Looking through crystals of three elements for a given band gap

The aim is to find, among 15 crystals of three elements, a crystal whose band gap is 3.47 eV within 0.10 eV. We calculate one candidate after another, using LDA+U in VASP. Before these calculations, the structures were relaxed with a different method, PBEsol. Each candidate comes with a known mean atomic mass, as listed below.

\begin{tabular}{lrr}
\hline
candidate & structure & mean atomic mass (u) \\
\hline
GdGa3O6 & R3 & 46.24 \\
SnTeO4 & Cmmm & 51.72 \\
MgTi2O5 & Cmcm & 25.00 \\
MgGeO3 & C2/c & 28.99 \\
CuRh2O4 & spinel & 47.62 \\
MgCr2O4 & I4\_1/amd & 27.47 \\
CoPtO2 & R-3m & 71.50 \\
FeTeS & Pmn2\_1 & 71.83 \\
Sr2TiO4 & I4/mmm & 41.01 \\
DyNiSb & half-Heusler & 114.32 \\
In2CuO4 & spinel & 51.03 \\
Mg2Pt3O8 & P6\_3mc & 58.60 \\
InAgSe2 & I-42d & 95.16 \\
CdSnO3 & C2/m & 55.82 \\
ZrTiS4 & P-4m2 & 44.56 \\
\hline
\end{tabular}

Within crystals of three elements, earlier results show the mean atomic masses and band gaps mostly moving in opposite directions, with a higher mean atomic mass usually meaning a smaller band gap. This is what guides our choice. We start with MgCr2O4, which gives 2.69 eV. Since this falls short, the next candidate should have a lower mean atomic mass. We take MgTi2O5, with 25.00 u, and get 3.42 eV. This crystal meets the target of 3.47 eV within the tolerance, which ends the search after two runs.